The question is which share of Ti replaced by Hf gives TiC (rock salt) a density of 4.970 g/cm³, allowing 0.400 g/cm³. It is settled by PBEsol calculations in VASP 6.6.1. Runs exist for 0, 33.3, 66.7 and 100 % only.

A first calculation at 100 % returns 12.956 g/cm³. Too high a value at the very first setting, which lies at one end of the range, leaves settings on one side only. Of these, 66.7 % is tried next and gives 10.611 g/cm³.

Moving further in the same direction, to 33.3 %, gives 8.005 g/cm³. The last step went the right way but not far enough, so the next run goes further, to 0 %. It gives 5.021 g/cm³. The search is complete after four runs, since the result lies within the tolerance.